# Tuning the lattice parameter b of AgIrW2 (Pmm2) by pressure

Using PBE in SIESTA, we search for the pressure that gives AgIrW2 (Pmm2) a lattice parameter b of 4.537 Å, within 0.003 Å. Calculations were possible only at 0, 3, 6 and 12 GPa.

At 12 GPa, the first calculation gives 4.483 Å. The value so far is too low. Since pressure usually shortens the lattice parameters, the next setting should lie on the side that corrects this, so we try 3 GPa, which gives 4.524 Å.

A straight line through the last two runs reaches the target at about 0.1 GPa. The nearest available setting is 0 GPa, which gives 4.539 Å. With this result inside the tolerance, we can stop the search.